**Which strain along [010] under uniaxial stress gives NbVO4 (Cmmm) the wanted volume per atom**

Question: which strain along [010] under uniaxial stress brings the volume per atom of NbVO4 (Cmmm) to 10.65 Å³, within 0.01 Å³? Method: PBEsol in Quantum ESPRESSO 7.5. Runs are available only at -2, -1, 0, +1 and +2 %.

The search starts at 0 %. The result there is 10.77 Å³. The last result was too high. The choice of the next setting follows from the fact that stretching a crystal usually gives it more volume. That setting is -2 %. It yields 10.65 Å³. The result meets the target within the tolerance. No further runs are needed.